# Searching crystals that contain titanium for a target density of states near the Fermi level

The aim here is to find, among 10 crystals that contain titanium, one with a density of states near the Fermi level of 0.28 states/eV per atom to within 0.03 states/eV per atom. Each candidate gets its own PBEsol calculation in VASP, one after the other. Here is the mean nearest-neighbour distance of every candidate, as found in earlier calculations.

| candidate | structure | mean nearest-neighbour distance (Å) |
|---|---|---|
| ZrTiSi4 | Amm2 | 2.526 |
| TiB | Pnma | 2.070 |
| ZrHfTiS6 | P3m1 | 2.494 |
| Ti4Co4NiRu | P4/mmm | 2.500 |
| Ca2TiTaO6 | P4/mmm | 2.089 |
| Ti2V2SiGe | P4mm | 2.537 |
| Ti3Ga2Pd3B | Amm2 | 2.433 |
| TiAgPt2 | P4/mmm | 2.764 |
| TiNb4N5 | Immm | 2.145 |
| LaTi2RuO6 | Cm | 2.002 |

In earlier results for crystals that contain titanium, those with a larger mean nearest-neighbour distance have tended to show a higher density of states near the Fermi level, and we use that to choose the next candidate.

1. Our first calculation, for Ti4Co4NiRu, gives 0.97 states/eV per atom.
2. To bring the value down to the target, we chose a crystal with a smaller mean nearest-neighbour distance, namely LaTi2RuO6 at 2.002 Å. The result is 0.23 states/eV per atom.
3. The straight line through the last two results reaches the target at a mean nearest-neighbour distance of about 2.036 Å, so TiB, with 2.070 Å, is next. It comes out at 0.50 states/eV per atom.

After three runs, we have not found the crystal we were looking for. The results and the search rule point to a mean nearest-neighbour distance between 2.002 Å and 2.070 Å, aiming at 0.28 states/eV per atom, yet no candidate left to try has a value there. Of everything computed, LaTi2RuO6 came closest with 0.23 states/eV per atom.